## Matching a set effective electron mass among crystals that contain tellurium

Target: an effective electron mass of 0.256 mₑ, within 0.004 mₑ, among 9 crystals that contain tellurium. Calculations run one candidate at a time, with revPBE+D3 in SIESTA. The candidates, with band gap as known from earlier calculations:

\begin{tabular}{lrr}
\hline
candidate & structure & band gap (eV) \\
\hline
ZnBe2CdTeSe3 & Cm & 2.0 \\
ZnBe2CdTe2Se2 & Cm & 1.6 \\
ZnBe2CdTe3Se & Cm & 1.9 \\
MgCd2Te2Se & P3m1 & 0.7 \\
MgZn2Te2Se & P3m1 & 0.8 \\
Cd3HgTe3S & Ima2 & 0.5 \\
ZnBe2CdTe4 & Cm & 2.1 \\
Zn6Te2SeS3 & P31m & 1.1 \\
Mg6Te2SeS3 & P31m & 2.3 \\
\hline
\end{tabular}

Earlier results for crystals that contain tellurium show that those with a larger band gap mostly have a larger effective electron mass. This guides the choice. A first calculation for ZnBe2CdTe4 gives 0.173 mₑ. That is below the target, so the next candidate should have a larger band gap: Mg6Te2SeS3, whose band gap is 2.3 eV. It gives 0.254 mₑ. Close enough to 0.256 mₑ, so this crystal is the one looked for.